Which of 15 crystals of three elements reaches an elastic constant C44 of 103.70 GPa within 4.00 GPa? We answer this by calculating each candidate in turn with PET-OMat-S in UPET 0.3.1. From earlier calculations, the mean nearest-neighbour distance of each candidate is known:

| candidate | mean nearest-neighbour distance (Å) |
|---|---|
| GaIn2As3 (I-4m2) | 2.5976 |
| CaHfPt10 (P6/mmm) | 2.7349 |
| Zn3Cu3P4 (P-43m) | 2.3752 |
| Hf6Ga2Re (P-62m) | 2.8258 |
| LaGePb (P-6m2) | 3.0484 |
| TiTa2N3 (P-6) | 2.0779 |
| Cd4HgSe5 (R3m) | 2.6909 |
| Li2VTe2 (P-4m2) | 2.7668 |
| NaInTe2 (R-3m) | 3.0938 |
| NbWC (P3m1) | 2.1515 |
| Ge5SnN8 (I-4) | 1.8705 |
| LaHS (P4/nmm) | 2.6390 |
| ScAl2N3 (I-4m2) | 1.9551 |
| ScGaAu (P6_3mc) | 2.7050 |
| Al6NiCu (P-6m2) | 2.4849 |

The choice follows a trend in earlier results for crystals of three elements: a larger mean nearest-neighbour distance usually comes with a lower elastic constant C44.

Our first calculation, on ScGaAu, returns 36.92 GPa.

Since the value lies below the target, we choose a smaller mean nearest-neighbour distance and calculate NbWC (2.1515 Å), which gives 101.27 GPa.

It is the crystal the search is after, so no further candidate is checked.